## Finding the thickness of a film with (100) faces that gives FeNi (C2/m) a chosen mean nearest-neighbour distance

We ask at which thickness of a film with (100) faces the mean nearest-neighbour distance of FeNi (C2/m) reaches 2.39 Å, within 0.01 Å, and answer with PBEsol calculations in the unnamed code. The answer has to come from a fixed set of settings, because runs are possible only at 4.1, 8.1, 12.2 and 16.2 Å.

We begin at 12.2 Å, which gives 2.44 Å. Too high. With only one run we lack a direction, so we calculate at 8.1 Å and find 2.43 Å. The value approaches the target but does not reach it. At 4.1 Å, further along, we get 2.39 Å. This result meets the target within the tolerance, and the search ends.